We want to find the pressure that brings the lattice parameter b of ZrTaGe2 (Pmm2) to 4.293 Å, give or take 0.002 Å, using PBEsol in Quantum ESPRESSO. Runs can be done at 0, 2.5, 5 and 10 GPa, but not at any setting in between or beyond.

The first run, at 0 GPa, gives 4.316 Å. The value we have is too high, and we know that pressure usually shortens the lattice parameters. That points us to 2.5 GPa. This run gives 4.303 Å.

Drawing a straight line through the last two points puts the target near 4.4 GPa, so we run at 5 GPa, the closest setting available, and get 4.292 Å. That is close enough to the target of 4.293 Å, so the search ends after three runs.